Searching crystals that contain bismuth for a target bulk modulus

Which of 11 crystals that contain bismuth has a bulk modulus of 50.1 GPa, within 2.0 GPa? The bulk modulus is calculated for one candidate at a time with PBE in VASP.

The candidates and their volumes per atom, as found in earlier calculations, are these:

```
candidate         volume per atom (Å³)
PtBi2 (I4/mmm)                  25.720
Al2BiAs (P3m1)                  28.075
SnPbBi2O6 (R-3)                 17.053
BaLiBi (P-6m2)                  34.205
HgBi2 (P6/mmm)                  30.884
Al4BiP3 (Amm2)                  23.454
AlInBiSb (R3m)                  34.889
LaBi (NiAs type)                38.172
La4Bi3Sb (Pm-3m)                36.391
Na6BiP (P-6m2)                  27.588
LiTi2BiO6 (Pmm2)                13.760
```

For crystals that contain bismuth, previous calculations show a trend: as the volume per atom rises, the bulk modulus mostly falls. A larger volume per atom therefore suggests a lower bulk modulus.

We begin with Al4BiP3. Its bulk modulus comes out as 65.7 GPa.

The result is above the target. We turn to HgBi2, whose volume per atom is larger at 30.884 Å³, and obtain 42.4 GPa.

Based on a straight line through the last two values, the target lies at a volume per atom of approximately 28.429 Å³. The closest candidate not yet calculated is Al2BiAs, at 28.075 Å³, and its result is 49.3 GPa.

This crystal is therefore the one sought, and the search ends after three runs.